**Screening crystals of space group R3m for a chosen elastic constant C12**

Using PET-OMat-S+D3(BJ) in UPET 0.3.1, we calculate the elastic constant C12 of 12 crystals of space group R3m one at a time until we find one that reaches 33.93 GPa within 0.80 GPa. The table below gives the formation energy of every candidate, taken from earlier calculations.

| candidate | formation energy (eV/atom) |
|---|---|
| GaAlP2 | -0.491 |
| YScIn2N4 | -0.937 |
| Al2Ga2InSb5 | -0.050 |
| Cd4Te2SeS | -0.454 |
| In7Sb3As4 | -0.088 |
| Mg2PI | -0.680 |
| GeSnAs2 | 0.119 |
| AlGa4As3P2 | -0.352 |
| Zn3HgSeS3 | -0.640 |
| InBSbP | 0.120 |
| MoTeS | -0.603 |
| Al2SbAs | -0.197 |

For crystals of space group R3m, earlier results suggest that the formation energy and the elastic constant C12 tend to move in opposite directions: a higher formation energy mostly comes with a lower elastic constant C12. This helps us choose among the candidates. The first candidate is Mg2PI, and the calculation gives an elastic constant C12 of 36.37 GPa. Since the result is too high, Zn3HgSeS3 comes next. Its formation energy of -0.640 eV/atom is higher. The calculation gives 50.75 GPa. The rule of thumb fails for Zn3HgSeS3, whose result lies further from the target, and this reminds us that the formation energy is not the only influence. We carry on with the search. As the last result is too high, we pick AlGa4As3P2, whose formation energy of -0.352 eV/atom is higher, and find 44.93 GPa. As the last result is too high, we pick Al2SbAs, whose formation energy of -0.197 eV/atom is higher, and find 38.74 GPa. A straight line through the last two results puts the target at a formation energy of about -0.077 eV/atom. Of the crystals left, In7Sb3As4 comes nearest, with -0.088 eV/atom, and it gives 34.49 GPa. Since this is within the tolerance of the target, this crystal is the one we were looking for.